Target formation energy in crystals that contain scandium

The target is a formation energy of -1.3009 eV/atom, within 0.1000 eV/atom. The candidates are 12 crystals that contain scandium. They are calculated one after the other with HSE06 in the unnamed code.

Earlier calculations give the mean nearest-neighbour distance for each candidate. The values are listed below.

| candidate | structure | mean nearest-neighbour distance (Å) |
|---|---|---|
| ScTaO4 | Cmc2_1 | 1.950 |
| MgScAu2 | Heusler | 2.887 |
| ScAuO2 | R-3m | 2.058 |
| MgScAg2 | Heusler | 2.924 |
| ScHfN2 | R-3m | 2.246 |
| ScZnAu6 | P4/mmm | 2.882 |
| Sr2ScBiO6 | R-3 | 2.165 |
| ScGa2InSe6 | Imm2 | 2.535 |
| ScGa2InS6 | Imm2 | 2.400 |
| LuScAs2O8 | I-4m2 | 1.769 |
| ScZrTaO6 | P4_2nm | 2.011 |
| ScGa2InO6 | Imm2 | 1.976 |

Earlier work on crystals that contain scandium links mean nearest-neighbour distance to formation energy. A larger mean nearest-neighbour distance mostly comes with a higher formation energy. The choice of candidates follows this.

Sr2ScBiO6 is calculated first and gives -2.4806 eV/atom.

Below target. We move to a larger mean nearest-neighbour distance and calculate ScGa2InSe6, at 2.535 Å. This gives -0.8334 eV/atom.

Drawing a straight line through the last two points gives a mean nearest-neighbour distance near 2.430 Å. ScGa2InS6, at 2.400 Å, is the nearest remaining choice. It yields -0.9711 eV/atom.

This is too high. The next candidate should have a smaller mean nearest-neighbour distance. ScHfN2, at 2.246 Å, gives -1.9968 eV/atom.

The range from 2.246 Å to 2.400 Å is where the wanted mean nearest-neighbour distance should lie. That range follows from the results so far and the rule that guided the search. It contains no untried candidate. The closest result was -0.9711 eV/atom, for ScGa2InS6. The search ends here without a match.